Below, the biaxial strain in the (0001) plane is varied for NiSb (NiAs type) until its density lies within 0.010 g/cm³ of 8.817 g/cm³. The calculations were done in SIESTA with PBEsol. Results can be looked up for the settings -1, 0, +1 and +2 %, but not for any intermediate setting.

The search begins with a run at +2 %. The result is 8.640 g/cm³. We know that stretching a crystal usually lowers its density. With the value too low, the next run uses +1 % and gives 8.714 g/cm³.

The last two runs, joined by a straight line, point to about -0.4 %. The nearest available setting is 0 %. It gives 8.816 g/cm³. Since this is within the tolerance, the search is complete.